**On the strain along [001] under uniaxial stress required for a given mean nearest-neighbour distance of BaTe (rock salt)**

The question considered here is which strain along [001] under uniaxial stress gives BaTe (rock salt) a mean nearest-neighbour distance of 3.466 Å, to within 0.001 Å. It is answered with PBEsol calculations carried out in Quantum ESPRESSO 7.5. The set of settings at which calculations were possible is limited to 0, +1.2, +2.4 and +3.6 %.

At 0 %, the initial run yields 3.474 Å. A value that is too high at an extreme setting leaves only one direction open. Accordingly, +1.2 % was examined next, and it gave 3.470 Å. A straight line through the preceding two runs meets the target at approximately +2.4 %. Since +2.4 % is the nearest setting available, the calculation is made there, giving 3.466 Å. Since this agrees with the target of 3.466 Å to within the tolerance, the search concludes after three runs.